This search identifies, among 13 crystals of space group Amm2, a crystal whose effective electron mass equals 0.632 mₑ within 0.020 mₑ, calculating one candidate at a time (PBEsol, GPAW 26.7.0).

Each candidate's band gap, taken from earlier calculations, is listed in the table.

| candidate | band gap (eV) |
|---|---|
| Li2Ga4CuAgS8 | 1.16 |
| NaTaO3 | 2.29 |
| KZr2AlO6 | 3.31 |
| GeSnPb2S6 | 1.15 |
| NbPb2BiO6 | 1.50 |
| Zr3SnO8 | 3.01 |
| KHf2AlO6 | 3.11 |
| KTi2AlO6 | 3.06 |
| Sr2HfPbO6 | 0.92 |
| Na2PdBr3Cl | 0.73 |
| PbZrO3 | 2.55 |
| CaZnCd2O4 | 0.51 |
| Cd2Ag2AsPO8 | 0.44 |

Guided by earlier results, in which crystals of space group Amm2 with a larger band gap mostly show a larger effective electron mass, the search proceeds accordingly.

First, CaZnCd2O4 is calculated: 0.140 mₑ. Too low. A larger band gap is needed, so Li2Ga4CuAgS8 (band gap 1.16 eV) is calculated, giving 0.211 mₑ. The value is too low. NaTaO3, with a larger band gap (2.29 eV), gives 0.409 mₑ. This is too low, so a crystal with a larger band gap follows: PbZrO3 (2.55 eV), giving 0.339 mₑ. Contrary to the rule of thumb, PbZrO3 moved the result away from the target. The band gap alone does not decide, and the search goes on. Since the value lies below the target, we turn to KHf2AlO6, whose band gap is larger at 3.11 eV. It gives 0.580 mₑ. Joining the last two results by a straight line gives a band gap of about 3.23 eV for the target. KZr2AlO6, with 3.31 eV, is nearest and gives 0.627 mₑ. With this result, the crystal matching 0.632 mₑ is found.